**Looking through films with (100) faces that contain sulfur for a target electron affinity**

To find, among 16 films with (100) faces that contain sulfur, the one with an electron affinity of 2.991 eV, within 0.090 eV, I calculated the candidates one by one using HSE06@PBE in GPAW. Before these calculations, the structures were relaxed with PBEsol.

Each candidate's band gap was already available from earlier calculations, and the table below lists them.

| candidate | crystal structure | film | band gap (eV) |
|---|---|---|---|
| AlGaS3(100) | C2/m | 15.1 Å | 2.00 |
| MgZn3S4(100) | Pmn2_1 | 9.6 Å | 3.94 |
| Rb2S3(100) | Cmc2_1 | 14.7 Å | 2.44 |
| Bi2SO2(100) | I4/mmm | 7.6 Å | 2.44 |
| AgAuS(100) | Cmcm | 8.9 Å | 1.81 |
| GaInS2(100) | Pmn2_1 | 3.8 Å | 1.92 |
| LiZnPS4(100) | I-4 | 8.6 Å | 3.85 |
| Hf2SO3(100) | – | 10 Å, S at the surface | 2.63 |
| Cd2PbS3(100) | Imm2 | 6.3 Å | 2.29 |
| Pb6SeS5(100) | C2/m | 12.6 Å | 1.44 |
| Zn3SeS2(100) | Imm2 | 9.6 Å | 3.36 |
| NaHS(100) | – | 11 Å, Na at the surface | 4.10 |
| Sn2SeS(100) | Pmn2_1 | 4.1 Å | 1.40 |
| Zn5Te2S3(100) | C2 | 17.8 Å | 2.04 |
| LaAgSO(100) | P4/nmm | 8.1 Å | 2.28 |
| Pb2SeS(100) | P4/nmm | 6.4 Å | 0.94 |

Earlier results for films with (100) faces that contain sulfur show that those with a larger band gap mostly have a smaller electron affinity, and I used this to guide the choice. My first choice was Pb6SeS5(100), and its electron affinity turned out to be 3.356 eV. Being too high, the result pointed to a crystal with a larger band gap. That was AgAuS(100), at 1.81 eV, with a result of 4.201 eV. Contrary to the rule of thumb, AgAuS(100) took the value further from the target, which shows that the band gap does not decide everything. The search went on nonetheless. To bring the value down, the next candidate needed a larger band gap, so I took Zn3SeS2(100) (3.36 eV), which gave 3.303 eV. A linear estimate from the last two results gives a band gap of roughly 3.90 eV, so I took MgZn3S4(100), the nearest of those left at 3.94 eV, and got 3.007 eV. That makes this crystal the one being looked for, and the search stops here.